Among 13 crystals that contain arsenic, we look for one whose density is 8.63 g/cm³, to within 0.20 g/cm³. Each candidate is calculated in turn with MACE-MPA-0, using MACE. Before any calculation, we have the mean atomic mass of each candidate, as listed below.

```
candidate   structure  mean atomic mass (u)
Ga8As7P            Cm                 69.58
Ga10SbAsP8         Pm                 57.09
Al2AsP         Pmc2_1                 39.96
In2BAsP2        I-4m2                 62.89
ZnCo2As       Heusler                 64.54
AlGa5As5P        P3m1                 65.10
B2AsPO8           I-4                 21.29
EuPdRuAs2      P4/nmm                101.86
NiPdAs          P-62m                 80.01
Al2In3As5        Imm2                 77.30
Al3Ga2AsN4       Imm2                 35.13
LiInAsCl          R3m                 58.03
Ga3In3AsP5         Cm                 65.29
```

Earlier results for crystals that contain arsenic show that those with a higher mean atomic mass mostly have a higher density. This guides the choice of the next candidate.

For Ga3In3AsP5, the first candidate, the calculation gives a density of 4.46 g/cm³. This is too low, so the next candidate should have a higher mean atomic mass: EuPdRuAs2, with a mean atomic mass of 101.86 u. It gives 8.75 g/cm³. This crystal is therefore the one we were looking for.